Which of the sheets that contain lead has the wanted band gap

The band gap of 8 sheets that contain lead is not yet known. One with 2.99 eV, within 0.09 eV, is wanted. They are calculated one at a time with r2SCAN+D3(BJ) in VASP.

The table below gives the mean nearest-neighbour distance of each candidate, taken from earlier calculations.

| candidate | form | mean nearest-neighbour distance (Å) |
|---|---|---|
| CdPbTe2 | 2 layers | 2.881 |
| PbO | single layer | 2.223 |
| PbF4 | 2 layers | 2.043 |
| SnPbI6 | single layer | 2.933 |
| PbI2 | parallel, I over a deeper I | 3.244 |
| ZrPbBr6 | 3 layers | 2.685 |
| HgPbSe2 | single layer | 2.703 |
| HgPbTe2 | single layer | 2.889 |

The candidates are sheets that contain lead. In earlier results for such crystals, a larger mean nearest-neighbour distance mostly went with a smaller band gap. This rule guides the search.

The search starts with PbO. The result is 3.15 eV.

The result is above the target, so a crystal with a larger mean nearest-neighbour distance comes next. This is ZrPbBr6, with 2.685 Å. Its result is 2.97 eV.

Its value meets the target of 2.99 eV. This is the crystal that was looked for.